We have 15 crystals that contain lithium. We want one with an elastic constant C12 of 35.74 GPa, give or take 4.00 GPa. Each candidate is calculated separately with PET-OMat-S in UPET. We start from what earlier calculations give us. That is the volume per atom of every candidate, listed below.

| candidate | volume per atom (Å³) |
|---|---|
| LiGaGe (half-Heusler) | 18.082 |
| LiAlAgAu (F-43m) | 16.219 |
| LiTaN2 (R-3m) | 12.664 |
| Na2LiSn (P6_3/mmc) | 27.325 |
| Li3VO4 (I-42m) | 10.964 |
| Li2VCo3O8 (R3m) | 9.479 |
| Li3PO4 (I-42m) | 9.880 |
| Li4Cr3NiO8 (R-3m) | 9.052 |
| LiAgOs2O6 (R32) | 11.005 |
| Li2InPb (Heusler) | 21.009 |
| LiGa2Ir (Heusler) | 14.209 |
| LiPd2Sb (Heusler) | 16.177 |
| Li3TaTe4 (Pm-3m) | 26.408 |
| LiMgBi (P4/nmm) | 23.485 |
| LiHg (CsCl type) | 18.527 |

Among crystals that contain lithium, earlier results link the two properties. A larger volume per atom mostly comes with a lower elastic constant C12. That guides the next choice.

The search begins with Li3TaTe4. Its elastic constant C12 is 6.81 GPa. The value is below the target. Next comes a crystal with a smaller volume per atom: Li2InPb, at 21.009 Å³. Its result is 23.79 GPa. Fit a line through the two latest results. It suggests a volume per atom of roughly 17.209 Å³. Among the rest, LiGaGe is closest with 18.082 Å³. That gives 32.44 GPa. That does it. LiGaGe gives 32.44 GPa, which counts as 35.74 GPa. We needed three runs.